A search among crystals of space group R3 that contain germanium for a given linear thermal expansion coefficient at 300 K

This search looks among 9 crystals of space group R3 that contain germanium for one with a linear thermal expansion coefficient at 300 K of 5 ×10⁻⁶/K, within 1 ×10⁻⁶/K. Candidates are calculated one by one with PET-OMAD-S in UPET 0.3.1. The formation energy of every candidate is known from earlier calculations. We list them below.

| candidate | formation energy (eV/atom) |
|---|---|
| Ba3Al3SiGe2H3 | -0.5272 |
| Ru4Si3Ge | -0.6069 |
| Ba2SrAl3Ge3H3 | -0.5494 |
| Ca3Ga3Ge2SnH3 | -0.4633 |
| BaSr2Al3Ge3H3 | -0.5458 |
| Ca3Ga3GeSn2H3 | -0.4457 |
| Sr3Ga3SiGe2H3 | -0.5133 |
| Sr3Ga3Si2GeH3 | -0.4919 |
| Ba3Al3Si2GeH3 | -0.5000 |

Among crystals of space group R3 that contain germanium, a higher formation energy mostly goes with a larger linear thermal expansion coefficient at 300 K. This follows from earlier results and guides the search.

For Sr3Ga3SiGe2H3, the first candidate, the calculated linear thermal expansion coefficient at 300 K is 19 ×10⁻⁶/K. Too high. A crystal with a lower formation energy is next. Ru4Si3Ge has -0.6069 eV/atom and gives 5 ×10⁻⁶/K. This matches the target of 5 ×10⁻⁶/K. The search stops with this crystal.